The goal is to find, among 10 crystals of space group R-3m that contain nitrogen, a crystal whose mean nearest-neighbour distance is 2.41 Å to within 0.03 Å. The mean nearest-neighbour distance was computed with PBE in SIESTA 5.4.2, candidate by candidate. These are the candidates, along with their mean atomic mass, which is already known:

```
candidate  mean atomic mass (u)
GaInN2                       53
Ti4NbN5                      35
MgSiN2                       20
YInN2                        58
Ca2N                         31
Sr2BBrN2                     49
Sr2N                         63
AlBN2                        16
Ba2N                         96
Al8C3N4                      21
```

The earlier results for crystals of space group R-3m that contain nitrogen point to a trend: a higher mean atomic mass mostly goes along with a larger mean nearest-neighbour distance. That's what guides the choice here. MgSiN2 comes first, at 2.01 Å. Since the result is below the target, I picked a crystal with a higher mean atomic mass, GaInN2 with 53 u, and got 2.23 Å. Too low means going to a higher mean atomic mass. For YInN2 (mean atomic mass 58 u) the result is 2.41 Å. It's within the tolerance, so this is the one. Total: three runs.